**Setting the lattice parameter b of Bi2Se3 (Pnma) by varying the pressure**

We ask at which pressure the lattice parameter b of Bi2Se3 (Pnma) reaches 3.927 Å, within 0.005 Å. We answer this with GFN1-xTB calculations in tblite 0.8.0. Calculations are available only at 0, 1.5, 3 and 6 GPa.

Our first run uses 6 GPa and returns 3.846 Å. The current result is too low. It is known that pressure usually shortens the lattice parameters. This points to 3 GPa, which yields 3.892 Å. We are moving in the right direction. The step was too small, so we try 1.5 GPa. The result is 3.918 Å. The previous step helped but did not reach the target. We extend to 0 GPa, which gives 3.944 Å. No available setting meets the target. The neighbouring settings 0 GPa and 1.5 GPa bracket 3.927 Å, but both miss the tolerance. 1.5 GPa comes closest and gives 3.918 Å. A straight line between the two results crosses the target near 1.0 GPa.